### Finding a target density among crystals of three elements

Target density: 9.46 g/cm³, within 0.30 g/cm³. Candidates: 10 crystals of three elements. Calculated one by one, PBEsol, VASP.

Known mean atomic mass for each candidate:

```
candidate,structure,mean atomic mass (u)
Al5Rh4Ir,P4/m,74
Ge2BC2,I4/mmm,36
AgAu2Sn2,P3m1,148
InCu7O4,C2/m,52
CsKF2,P4/mmm,53
Zr3TiN4,Cmmm,47
SiSn3O8,P3m1,43
Ti3SnO8,Immm,33
ZrCO4,I4_1/amd,28
AlFe2W,Heusler,81
```

Earlier results on crystals of three elements: mean atomic mass and density mostly rise together. A higher mean atomic mass usually means a higher density. This guides which candidate to try. Run 1 is ZrCO4. Its density comes out at 4.96 g/cm³. Too low a result points to a higher mean atomic mass, and AlFe2W, at 81 u, is calculated next, yielding 11.01 g/cm³. Linear estimate for mean atomic mass: 67 u. Al5Rh4Ir is closest among those left, with 74 u. Value 9.31 g/cm³. This crystal is the one we wanted. Search done after three runs.